## Matching a minimum optical phonon frequency specification within crystals of space group R3m

Question: which of 11 crystals of space group R3m has a minimum optical phonon frequency of 50 cm⁻¹, within 2 cm⁻¹? The minimum optical phonon frequency is calculated for one candidate at a time with PBE+D3(BJ) in the unnamed code.

For each candidate, the bulk modulus is already known from earlier calculations:

```
candidate,bulk modulus (GPa)
GaInSe2,28
AgBiSbI,36
Zn2NCl,49
Cd2SbCl,26
MoSeS,60
Cd2PCl,33
Sb2Te2S,41
ScSbTe2S,36
InS,30
Cd2AsCl,30
GaInSe3,36
```

Guided by earlier results for crystals of space group R3m, where a higher bulk modulus mostly came with a higher minimum optical phonon frequency, the search picks candidates accordingly. First up is Cd2SbCl, at 18 cm⁻¹. The value is below target. A higher bulk modulus should help, so Cd2PCl (bulk modulus 33 GPa) was run next and gives 33 cm⁻¹. Linear estimate from the last two results: a bulk modulus of about 41 GPa. The closest candidate left is Sb2Te2S, at 41 GPa, which yields 51 cm⁻¹. This is the crystal the search was looking for, so it ends here.